Finding the strain along [0001] under uniaxial stress at which MgZnO2 (R-3m) reaches the wanted minimum direct gap

We want to know at which strain along [0001] under uniaxial stress the minimum direct gap of MgZnO2 (R-3m) comes to 3.000 eV, give or take 0.008 eV. The calculations were done with PBEsol in VASP 6.6.1. I should say that runs are possible at -3, -2, -1 and 0 % and at nothing in between.

The first setting tried was 0 %, and it gave 2.881 eV. Next comes −1 %, with a result of 2.942 eV. The reason for this choice is that the first run, at an end of the available settings, gave a value that was too low, which leaves only one side open.

A linear estimate from the last two runs gives about −2.0 %. The next run was therefore at −2 %, the nearest available setting, with a result of 2.998 eV. This result is close enough to 3.000 eV, so no further runs are needed. The search took three runs in total.